Target: a formation energy of 0.1876 eV/atom, within 0.0200 eV/atom, among 14 crystals that contain iron. Each candidate is calculated with r2SCAN in the unnamed code, one after the other.

For each candidate, the mean nearest-neighbour distance is already known from earlier calculations:

| candidate | mean nearest-neighbour distance (Å) |
|---|---|
| Fe2Ni4Pt3 (C2/m) | 2.558 |
| Fe2CoSn (F-43m) | 2.586 |
| Fe2CoPb (F-43m) | 2.643 |
| FeCo4Ni4 (I4/mmm) | 2.448 |
| Fe2CoSi (F-43m) | 2.410 |
| Fe3OsB8 (Amm2) | 1.875 |
| Fe2CoGe (F-43m) | 2.465 |
| Fe2PtPb (F-43m) | 2.748 |
| Fe4Ni7Pt5 (Cmm2) | 2.546 |
| FeCoRuGe (F-43m) | 2.533 |
| FeRu2Pb (Heusler) | 2.721 |
| Fe2Co3Ni2Pt (Pmmm) | 2.486 |
| FeCo3Ni3 (R3m) | 2.464 |
| Li2MnFeAs2O8 (Pmc2_1) | 1.811 |

Earlier results for crystals that contain iron show that those with a larger mean nearest-neighbour distance mostly have a higher formation energy. The search uses this to choose the next candidate.

First calculated is FeCo4Ni4. Its formation energy comes out as −0.0312 eV/atom. Since the value is below the target, a crystal with a larger mean nearest-neighbour distance is chosen next. This is Fe2Ni4Pt3, at 2.558 Å, and it gives −0.1961 eV/atom. Contrary to the rule of thumb, Fe2Ni4Pt3 lies further from the target, which shows that mean nearest-neighbour distance alone does not decide. The search goes on. To raise the result, the search moves to a larger mean nearest-neighbour distance, choosing Fe2PtPb (2.748 Å). Its result is 0.1891 eV/atom. That is within the tolerance, which ends the search with this crystal.